# Finding the biaxial strain in the (0001) plane that gives MoTeSe (P3m1) a desired mean nearest-neighbour distance

To find out which biaxial strain in the (0001) plane gives MoTeSe (P3m1) a mean nearest-neighbour distance of 2.6317 Å, within 0.0008 Å, we carry out a series of rev-vdW-DF2 calculations in Quantum ESPRESSO. Calculations are available only at the following settings: -0.75, 0, +0.75 and +1.5 %.

At +1.5 %, the first run gives 2.6368 Å. The value so far is too high. Since stretching a crystal usually moves its atoms apart, the next setting to try is +0.75 %, which gives 2.6318 Å. Since this agrees with 2.6317 Å within the tolerance, the search is complete after two runs.